# Screening crystals that contain selenium by band gap

Using GLLB-SC in GPAW 26.7.0, we calculate the band gap of 13 crystals that contain selenium one after the other until one of them comes within 0.1 eV of 0.7 eV. All structures used here were first relaxed with HSE06.

The mean atomic mass is known beforehand for all candidates and is given in the following table.

| candidate | structure | mean atomic mass (u) |
|---|---|---|
| ZnBePbSe3 | P3m1 | 86.4 |
| Mg2SeS | P-4m2 | 39.9 |
| SrSe | CsCl type | 83.3 |
| BeSe | NiAs type | 44.0 |
| HfTiSe4 | Pc | 90.4 |
| Ga2Se3 | Cc | 75.3 |
| CuBSe2 | I-42d | 58.1 |
| Ga2SiSe | I-42d | 61.6 |
| GaAgSe2 | I-42d | 83.9 |
| Sc2SeC | R3m | 45.2 |
| ZnCdPbSe3 | P3m1 | 103.7 |
| ScCuSe2 | R-3m | 66.6 |
| HgPb2SeS2 | P-3m1 | 126.3 |

In crystals that contain selenium, as earlier results show, the band gap mostly decreases as the mean atomic mass becomes higher. This served as our guide in the search.

The search begins with Mg2SeS. Its band gap is 5.4 eV. Since the value is too high, the next choice is ZnCdPbSe3, with a higher mean atomic mass of 103.7 u. Its result is 2.0 eV. Too high, so we move to a higher mean atomic mass. The candidate HgPb2SeS2 has 126.3 u and gives 0.7 eV. This crystal therefore meets the requirement, which completes the search after three runs.